Our target is a band gap of 0.50 eV for Cu2O (Pn-3m), within 0.01 eV, and the setting to vary is the pressure. Each run is a revPBE calculation in VASP. Only certain settings are open to the calculations here, namely 0, 2.5, 5 and 7.5 GPa.

At 0 GPa, the starting point, the result is 0.41 eV. The search began at an extreme setting, and the result came out too low. That leaves settings on one side only. Trying 2.5 GPa next gives 0.46 eV. On a straight line through the last two points, the target falls at about 4.5 GPa. The closest setting we can use is 5 GPa, and it yields 0.50 eV. The result is within the tolerance, so the search finishes after three runs.